## Progress on finding the biaxial strain in the (100) plane that gives TiRu2Mo (P4/mmm) the wanted in-plane stress

We have been determining, by calculation with PET-MAD-S 1.6 in UPET 0.3.1, which biaxial strain in the (100) plane gives TiRu2Mo (P4/mmm) an in-plane stress of −3.059 GPa to within 0.600 GPa. The set of settings we were able to run comprises -1.6, -0.8, +0.8 and +1.6 % and nothing else.

At +0.8 %, the first calculation returned 2.887 GPa.

Since more stretching needs more tensile stress, and the value found so far was too high, the search shifted to −0.8 %, where the result was −2.735 GPa.

The result matches the target of −3.059 GPa within the tolerance, and with two runs made the search was finished.